The target is a lattice parameter a of 5.5196 Å for AlP (zinc blende), with a tolerance of 0.0070 Å. The setting varied is pressure. Each run is a GFN1-xTB calculation in tblite 0.8.0. No setting other than 0, 1.5, 3 and 6 GPa is open for a run.

The search starts at 0 GPa. The result there is 5.5609 Å. The value so far is too high. It is known that pressure usually shortens the lattice parameters. The next setting is therefore 3 GPa. It gives 5.4890 Å. A linear estimate from the last two runs puts the target near 1.7 GPa. The run is made at 1.5 GPa, the closest available setting. The result is 5.5232 Å. The search ends here, after three runs. The result is within the tolerance.